We sought the biaxial strain in the (10-10) plane at which the volume per atom of K2CaC2O6 (R-3m) reaches 13.088 Å³ to within 0.030 Å³, using PBEsol calculations in VASP 6.6.1. Runs are available at -3, -2, -1 and 0 % and at no other settings.

An initial calculation at 0 % returned 13.652 Å³. The next setting, −1 %, was selected on physical grounds: the value so far was too high, and stretching a crystal usually gives it more volume. This run gave 13.462 Å³.

A linear estimate based on the last two runs places the target near −3.0 %. We therefore calculated at −3 %, the closest available setting, and obtained 13.090 Å³. The result is within the tolerance, and no further runs were needed. In total the search took three runs.